**The volume per atom of KSrCO3F (P-6m2) as a function of strain along [0001] under uniaxial stress**

This section reports on a search for the strain along [0001] under uniaxial stress at which KSrCO3F (P-6m2) attains a volume per atom of 16.620 Å³, with a tolerance of 0.030 Å³. All runs use PBE+D3(BJ)-ATM in the unnamed plane-wave code. The available settings are limited to 0, +1.5, +3 and +4.5 %, and calculations at intermediate values are not possible.

The initial run was made at 0 % and produced 16.261 Å³. The value obtained so far is too low. Since stretching a crystal usually gives it more volume, the next run was made at +1.5 %, which gives 16.432 Å³.

A straight line through the last two runs reaches the target at about +3.1 %. The nearest available setting is +3 %, which gave 16.607 Å³. This lies within the tolerance of the target, and the search is concluded after three runs.